# Target volume per atom within a set of crystals of space group Cmcm

Goal: find which of 12 crystals of space group Cmcm has a volume per atom of 14.129 Å³, within 0.900 Å³. Candidates are calculated one at a time with WC in SIESTA 5.4.2.

The candidates and their known mean atomic masses are listed below.

| candidate | mean atomic mass (u) |
|---|---|
| Mg3SeS2 | 36.0 |
| NiB | 34.8 |
| CaSi | 34.1 |
| VPb3N3 | 102.1 |
| TlGeI3 | 131.5 |
| Ca3VN3 | 30.5 |
| TlPbI3 | 158.5 |
| CaCuSO | 37.9 |
| SrCuO2 | 45.8 |
| TlCdI3 | 139.5 |
| K2CuP | 43.2 |
| CaSn | 79.4 |

Among crystals of space group Cmcm, a higher mean atomic mass has mostly gone with a larger volume per atom in earlier results, and the choice follows this. The first candidate is TlCdI3, with a volume per atom of 35.613 Å³. Above target. The next candidate, CaCuSO, has a lower mean atomic mass of 37.9 u and gives 14.859 Å³. The target of 14.129 Å³ is met, and the search ends with this crystal.